The 11 films with (001) faces that contain silicon considered here are calculated one at a time with r2SCAN in VASP, until one gives a work function of 4.22 eV within 0.04 eV. The mean nearest-neighbour distance of each candidate is known from earlier calculations and is listed below.

| candidate | crystal structure | film | mean nearest-neighbour distance (Å) |
|---|---|---|---|
| CoNiSi2(001) | P2_1 | 8.8 Å | 2.29 |
| TiSiGe(001) | P2/c | 4.2 Å | 2.49 |
| HfMo2Si6(001) | C222 | 19.5 Å | 2.53 |
| SrSi2(001) | P4_132 | 6.5 Å | 2.62 |
| Co2SiGe(001) | P2_1 | 13.5 Å | 2.29 |
| OsSi(001) | P2_13 | 7.2 Å | 2.39 |
| TiSi(001) | Pnma | 5.0 Å | 2.46 |
| WMo2Si6(001) | C222 | 13.2 Å | 2.51 |
| LaNiSi2(001) | Cmcm | 6.1 Å | 2.52 |
| HfPdSi(001) | Pnma | 15.0 Å | 2.56 |
| PtRuSiGe(001) | P2_1 | 14.8 Å | 2.37 |

Within films with (001) faces that contain silicon, earlier work shows that a smaller work function is mostly found together with a larger mean nearest-neighbour distance, and candidates are chosen accordingly.

The first calculation, for OsSi(001), yields 4.90 eV.

The result exceeds the target. The next candidate is therefore HfPdSi(001), whose mean nearest-neighbour distance is larger at 2.56 Å, and it yields 3.81 eV.

With the result below the target, TiSi(001) follows, having a mean nearest-neighbour distance of 2.46 Å, which is smaller. Its result is 4.33 eV.

Linear estimation from the last two results points to a mean nearest-neighbour distance near 2.48 Å. TiSiGe(001), whose mean nearest-neighbour distance is 2.49 Å, is the closest left, and it gives 3.92 eV.

The mean nearest-neighbour distance of the wanted crystal should lie between 2.46 Å and 2.49 Å, on the evidence of the results so far and the rule behind the search. No untried candidate is to be found there, so the search stopped after four runs. The nearest result was 4.33 eV, for TiSi(001).